### Elastic constant C11 across crystals of four elements: search for a target value

Which of 9 crystals of four elements has an elastic constant C11 of 372 GPa, within 10 GPa? The elastic constant C11 is calculated with SevenNet-l3i5+D3(BJ) in SevenNet, one candidate at a time.

Known values of the mean nearest-neighbour distance, from earlier calculations, for each candidate:

| candidate | structure | mean nearest-neighbour distance (Å) |
|---|---|---|
| Ba2HfTiSe6 | Fm-3m | 2.743 |
| Li2TaNbO6 | R-3 | 1.995 |
| LuScNi2Sb2 | R3m | 2.626 |
| Ca2TiSiO6 | P4/mmm | 1.966 |
| Cs2PbI3Cl3 | R3m | 2.999 |
| AlInCu2O4 | P-3m1 | 1.901 |
| HfZn2SnO6 | R3 | 2.014 |
| Sr5Ta2Nb2O15 | P-3m1 | 2.070 |
| ScTi2TaO8 | I-4 | 1.892 |

Guiding the choice is a trend from earlier results for crystals of four elements: those with a larger mean nearest-neighbour distance mostly have a lower elastic constant C11.

1. A first calculation, for Cs2PbI3Cl3, returns 19 GPa.
2. With the value too low, ScTi2TaO8 is tried next for its smaller mean nearest-neighbour distance of 1.892 Å. Result: 372 GPa.

The search ends here, after two runs: this crystal meets the target, 372 GPa.